# Tuning the mean nearest-neighbour distance of ZrHfO4 (Cmmm) through the biaxial strain in the (001) plane

For ZrHfO4 (Cmmm), the biaxial strain in the (001) plane is to be found at which the mean nearest-neighbour distance comes to 2.1088 Å, with a tolerance of 0.0010 Å. The runs are done with PBE in SIESTA. Runs may be carried out at -1.5, 0, +1.5 and +3 %, and at no other settings.

The first run is made at +3 %, and 2.1131 Å is obtained. It is known that stretching a crystal usually moves its atoms apart. With the current value too high, the search was therefore moved to +1.5 %, which gave 2.1115 Å. The last two runs are joined by a straight line, which meets the target at about -1.0 %. The nearest setting, -1.5 %, gives 2.0834 Å. Between -1.5 % and +1.5 % the target is crossed, so 0 % is calculated next, with 2.1040 Å as the result. No available setting gives a result within the tolerance. The target of 2.1088 Å lies between the results for the neighbouring settings 0 % and +1.5 %, but neither result is close enough. The closest is +1.5 %, with 2.1115 Å. A straight line between the two results reaches 2.1088 Å at about +1.0 %.